For K2NaCl3 (P-3m1), the biaxial strain in the (0001) plane is sought that gives a mean nearest-neighbour distance of 3.064 Å to within 0.003 Å. Each setting is evaluated with SevenNet-l3i5 in SevenNet 0.13.0. Calculations are available only at -2.4, -1.2, 0, +1.2 and +2.4 %, so the question can be answered only for these settings.

The first run, at 0 %, gives 3.042 Å. Given that stretching a crystal usually moves its atoms apart, and that the present value is too low, the setting +2.4 % follows. Its result is 3.073 Å. A straight line through the last two runs reaches the target at about +1.7 %. The nearest available setting is +1.2 %, which gives 3.057 Å. The target 3.064 Å falls between the results for +1.2 % and +2.4 %, which are adjacent settings. Both miss the tolerance. Closest: +1.2 %, at 3.057 Å. A straight line between the two results crosses the target near +1.7 %.